To see at which pressure AsCl3 (R-3) attains a band gap of 5.058 eV, within 0.090 eV, we run a sequence of calculations with G0W0@PBEsol in VASP. The crystal structures were relaxed beforehand with HSE06+D3. It is worth stating the constraint explicitly: the only settings available for runs are 0, 1.5, 3 and 6 GPa.

A first run at 0 GPa yields 6.378 eV.
With the first run at one end of the range and its value too high, there is only one direction left to search. 3 GPa comes next and yields 5.119 eV.
This is within the tolerance, and the search is complete after two runs.